## Screening crystals that contain magnesium for a target bulk modulus

Which of 12 crystals that contain magnesium has a bulk modulus within 4.0 GPa of 59.2 GPa? Candidates are calculated one by one with SevenNet-0 in SevenNet. The table lists the formation energy of each candidate, taken from earlier calculations.

| candidate | structure | formation energy (eV/atom) |
|---|---|---|
| CaMgCdO3 | C2/m | -2.1660 |
| MgHgO2 | R-3m | -1.5143 |
| Mg6ZnO7 | I4/mmm | -2.5315 |
| CaMg2Sn2S5 | I4/mmm | -1.0891 |
| MgCdO2 | P-4m2 | -1.8219 |
| MgTa2O6 | Cmmm | -2.8597 |
| BaCaLiMgZn2 | Pm | -0.1510 |
| MgGeO3 | C2/m | -2.1779 |
| MgZn5Cd2S8 | P3m1 | -0.8206 |
| MgZn2Se3 | Pmm2 | -0.8899 |
| Mg2SiGeN4 | Pc | -0.9156 |
| MgZnGa4O8 | F-43m | -1.9882 |

The candidates are crystals that contain magnesium. For such crystals that contain magnesium, earlier results link a higher formation energy with a lower bulk modulus in most cases. The choice relies on this link. The first candidate is Mg6ZnO7, with a bulk modulus of 140.9 GPa. The value exceeds the target, so the search moves to a higher formation energy. CaMg2Sn2S5, at -1.0891 eV/atom, gives 56.3 GPa. CaMg2Sn2S5 meets the target with 56.3 GPa, after two runs in total.